### Screening crystals of space group Cm for a target longitudinal speed of sound

Runs with PET-MAD-S 1.6 in UPET 0.3.1 are made on 14 crystals of space group Cm, one candidate at a time, to find one with a longitudinal speed of sound of 5.90 km/s to within 0.10 km/s. Earlier calculations give the following values of volume per atom for the candidates.

| candidate | volume per atom (Å³) |
|---|---|
| MgZnHg6Se2S6 | 25.691 |
| Al2GaIn2P5 | 22.386 |
| Zr2WMo3N6 | 10.860 |
| Cs2Rb2Se3S3 | 34.547 |
| Si3Ge4Pb | 23.714 |
| Nb2AsP | 16.756 |
| Al3Ga2InP6 | 21.218 |
| AlGa5As3P3 | 21.530 |
| NbW2SiGe5 | 15.141 |
| Mg2ZnCdTe4 | 32.652 |
| SiGe2Sn3 | 28.283 |
| Al5InAs3P3 | 22.526 |
| RbKCu6S4 | 18.251 |
| YSc4Al2InN8 | 13.918 |

For crystals of space group Cm, earlier data show a lower longitudinal speed of sound mostly accompanying a larger volume per atom. That trend informs which candidate comes next.

Starting with Mg2ZnCdTe4: 3.54 km/s.

Below target, hence a candidate with a smaller volume per atom: Al3Ga2InP6, with 21.218 Å³, giving 6.32 km/s.

By a linear estimate the target sits at a volume per atom of about 22.945 Å³, so the next candidate is Al5InAs3P3, with 22.526 Å³, the nearest of those left. Result: 5.96 km/s.

This is within tolerance, so the answer is Al5InAs3P3, with 5.96 km/s against a target of 5.90 km/s. In all, three runs were needed.